Sought here is the thickness of a film with (100) faces that gives GaAlP2 (P-4m2) a mean nearest-neighbour distance of 2.364 Å within 0.001 Å. The values come from PET-OMat-S in UPET 0.3.1. At settings other than 5.8, 9.7, 13.6 and 17.5 Å, no runs can be done.

At 9.7 Å, the first run gives 2.360 Å. One point cannot show which way raises the value, so a second run is made at 17.5 Å: 2.368 Å. Between 9.7 Å and 17.5 Å the target is crossed. A run at 13.6 Å, in between, gives 2.364 Å. This falls within the tolerance, so the search for 2.364 Å ends with three runs.

For reference, every run from the steps above is collected here, in order.

\begin{tabular}{lr}
\hline
thickness (Å) & mean nearest-neighbour distance (Å) \\
\hline
9.7 & 2.360 \\
17.5 & 2.368 \\
13.6 & 2.364 \\
\hline
\end{tabular}